Task for Al3GaO6 (Pm): tune the biaxial strain in the (001) plane until the minimum direct gap hits 4.74 eV, within 0.02 eV. All runs use HSE06@PBE in GPAW. The structures come from an earlier relaxation with PBEsol, a different method from the one used here. The only settings we can calculate are 0, +0.8, +1.6 and +2.4 %.

We begin with +1.6 %, which yields 4.85 eV. Above target, direction unknown. Second run at +2.4 %: 4.73 eV. That is within the tolerance. The search takes two runs in total. For exactly 4.74 eV, interpolation between runs suggests about +2.333 %.